Determination of the biaxial strain in the (0001) plane that gave PtSe2 (CdI2 type) the wanted Fermi velocity

The task was to find the biaxial strain in the (0001) plane at which the Fermi velocity of PtSe2 (CdI2 type) reached 4.67 ×10⁵ m/s, within 0.01 ×10⁵ m/s. This was determined with PBE+D3(BJ) calculations in VASP 6.6.1. The available runs covered -2.25, -1.5, -0.75 and 0 %, and nothing in between or beyond.

Run one was done at 0 % and gave 4.75 ×10⁵ m/s. Since the first run was already at the limit of the range and gave too high a value, the remaining settings all lay in one direction. -0.75 % was selected next. Result: 4.67 ×10⁵ m/s. The result met the target of 4.67 ×10⁵ m/s within the tolerance, so no further runs were made.